For Cs2CdSeSO6 (R3m), the pressure is varied until the volume per atom reaches 16.832 Å³ within 0.080 Å³, with each run calculated by PBEsol in GPAW 26.7.0. At settings other than 0, 1.5, 3 and 4.5 GPa, no runs could be done.

We start at 0 GPa, which gives 17.909 Å³. Up to this point the value was too high. It is known that pressure lowers the volume per atom, so the search moved to 1.5 GPa and obtained 17.268 Å³. A linear estimate from the last two runs puts the target at about 2.5 GPa, so the next run is at 3 GPa, the nearest setting available. It gives 16.790 Å³. This is within the tolerance, so the search ended after three runs.

The complete set of runs, in the order in which they were made, is shown in the table below.

```
pressure (GPa)	volume per atom (Å³)
0	17.909
1.5	17.268
3	16.790
```